Which of 11 crystals of three elements comes to a volume per atom of 11.60 Å³, within 0.60 Å³, was determined through successive PBE calculations in GPAW 26.7.0, one candidate per run. For all candidates, the mean atomic mass is known beforehand, as shown below.

| candidate | mean atomic mass (u) |
|---|---|
| Al3InN4 (C2/m) | 31.5 |
| LaCo2As2 (I4/mmm) | 81.3 |
| NaAgO (I4/mmm) | 49.0 |
| InCuSe2 (Amm2) | 84.1 |
| Si5Ge5C2 (P3m1) | 44.0 |
| TiNbAl2 (Pmmm) | 48.7 |
| HfCdO3 (R3c) | 67.8 |
| In8Sb3As5 (Cm) | 103.7 |
| Cd2CuAg (P4/mmm) | 99.1 |
| Mg5ZnO6 (C2/m) | 23.6 |
| MnFe4Ni2 (R-3m) | 56.5 |

The choice was guided by earlier results for crystals of three elements, in which a higher mean atomic mass usually accompanied a larger volume per atom.

The first candidate is Cd2CuAg, whose volume per atom comes out as 17.78 Å³.

As the value is above the target, HfCdO3 is chosen next for its lower mean atomic mass of 67.8 u, and it gives 13.12 Å³.

According to a linear estimate, the target corresponds to a mean atomic mass of about 57.6 u. The candidate closest to this among those left is MnFe4Ni2 (56.5 u), with a result of 11.62 Å³.

Its result meets the target of 11.60 Å³ within the tolerance, which identifies it as the crystal sought.